### Which biaxial strain in the (11-20) plane gives TiAl (WC type) the strain normal to the plane I want

This page records a search for the biaxial strain in the (11-20) plane that brings the strain normal to the plane of TiAl (WC type) to −1.056 % (tolerance 0.200 %), using PBE in VASP 6.6.1. Runs are possible at -1.6, -0.8, +0.8 and +1.6 % and at no other settings.

I began with −0.8 % and got 1.228 %.

The result so far is too high. Since a crystal that is stretched in a plane usually gets thinner across it, I moved to +0.8 %, which gives −1.062 %.

That is close enough to −1.056 %, so I ended the search here.

For exactly −1.056 %, interpolation between the runs gives about +0.796 %.